# Screening crystals of space group P3m1 for a chosen longitudinal speed of sound

The aim is to find, among 10 crystals of space group P3m1, a crystal whose longitudinal speed of sound is 5.146 km/s to within 0.100 km/s. Each candidate is calculated in turn with PET-OMat-S using UPET 0.3.1. Below are the candidates together with their mean atomic mass, which is known already.

```
candidate,mean atomic mass (u)
CoCu2Ag,73.5
InNiAuSn,122.3
Co2NiRh,69.9
MgCdSnS3,58.6
AlIn2AsP2,65.6
CoAgAu4Sn6,138.9
CoNi2Cu,60.0
TaCrMo4N6,58.4
TiAlCu,46.1
Ta2WMoP4,95.7
```

Since earlier results for crystals of space group P3m1 show that a higher mean atomic mass mostly comes with a lower longitudinal speed of sound, that relation is used to decide which candidate to try.

InNiAuSn was calculated first and gives a longitudinal speed of sound of 3.511 km/s.

Being too low, this calls for a candidate with a mean atomic mass that is lower. CoCu2Ag, at 73.5 u, gives 4.574 km/s.

A straight line through the last two results puts the target at a mean atomic mass of about 47.2 u. Of the remaining candidates, TiAlCu comes closest at 46.1 u, and it gives 5.186 km/s.

This crystal fits the requirement, so no further candidates need to be checked.